The question is which of 9 crystals that contain aluminium has a minimum direct gap of 3.1 eV, within 0.1 eV. I calculate the minimum direct gap with r2SCAN in VASP, one candidate at a time. I did not relax the structures in this step. They had been relaxed with PBEsol beforehand. I start from the mean atomic mass, which is available for all candidates:

```
candidate   structure  mean atomic mass (u)
ScAlN2         Pna2_1                 24.99
Al3In2BN6          Cm                 33.79
YAlO3        P6_3/mmc                 32.78
AlInO3         I4/mcm                 37.96
Al4As3P           R3m                 45.46
AlIn2SbAs2       Imm2                 88.04
Al2GaInN4          Pm                 36.82
Al2Ga4P3N3         Cm                 38.98
ScAlInN3         P2_1                 38.13
```

Earlier results for crystals that contain aluminium show that those with a higher mean atomic mass mostly have a smaller minimum direct gap. This relation guides the choice among the candidates.

I began with Al3In2BN6. Its minimum direct gap comes out as 2.0 eV.

Since the result is below the target, I picked a crystal with a lower mean atomic mass: ScAlN2, at 24.99 u. It gives 3.1 eV.

This crystal meets the criterion, so I stopped after two runs.